## Extinction coefficient at 589 nm screening across crystals that contain oxygen

Question: which of 10 crystals that contain oxygen has an extinction coefficient at 589 nm of 0.12, within 0.02? The extinction coefficient at 589 nm is calculated with rev-vdW-DF2 in VASP, one candidate at a time. For each candidate, the band gap from earlier calculations is as follows.

| candidate | band gap (eV) |
|---|---|
| PdGeO3 (C2/m) | 0.583 |
| In2Ge2O5 (P-3m1) | 0.313 |
| Mg2ZnSn3O6 (Pm) | 1.390 |
| Ge2O3 (R-3) | 2.978 |
| RuO4 (C2/c) | 2.331 |
| SiPb5O8 (P-1) | 2.007 |
| CO2 (Cmce) | 6.377 |
| GePb5O8 (P-1) | 2.100 |
| ScFeO3 (P4mm) | 0.621 |
| Ge3SnO6 (R3) | 2.939 |

For crystals that contain oxygen, earlier results indicate that the extinction coefficient at 589 nm is mostly lower when the band gap is larger. This is used to select candidates.

First, Ge2O3 is calculated, giving 0.00.

Below target, so the next choice is RuO4, with a smaller band gap of 2.331 eV. It yields 0.00.

Too low. Moving to a smaller band gap, Mg2ZnSn3O6 (1.390 eV) is calculated next and gives 0.55.

From the last two results, a linear estimate places the target at a band gap of about 2.126 eV. The candidate nearest to this is GePb5O8, with a band gap of 2.100 eV. It gives 0.03.

A straight line through the last two results puts the target at a band gap of about 1.977 eV. Of the remaining candidates, SiPb5O8 comes nearest (2.007 eV). It gives 0.12.

With a deviation from 0.12 inside the tolerance, this crystal is the one sought.